The candidates are 11 crystals that contain oxygen. The goal is an electronic permittivity of 3.841, within 0.080. Each candidate is calculated separately with EV93 in VASP 6.6.1. Structure relaxation was done in a separate step with r2SCAN. The table below gives the known band gap of each candidate. The values are taken from earlier calculations.

```
candidate	structure	band gap (eV)
MgAlGaO4	Cm	3.635
BaO	rock salt	2.483
CaLa2SiO6	R-3	4.083
Mg2Al3GaO8	Cm	4.509
WSe3O12	R-3	1.331
SrCa3Nb2O9	P-3m1	3.329
Ba3Ta2O8	R-3m	5.288
LaCuO2	P6_3/mmc	2.677
AlAgO2	P3m1	1.515
MgAl2O4	R3m	5.115
BaSrCa2Nb2O9	P-3m1	3.388
```

The choice of candidates is guided by earlier results for crystals that contain oxygen. In these, the electronic permittivity is mostly lower when the band gap is larger.

The first calculation is for AlAgO2. The electronic permittivity is 5.247.

The target is lower than this result. The next choice is SrCa3Nb2O9, whose band gap is larger, at 3.329 eV. It gives 3.836.

Its result matches the target of 3.841 within the tolerance. This crystal is the one sought.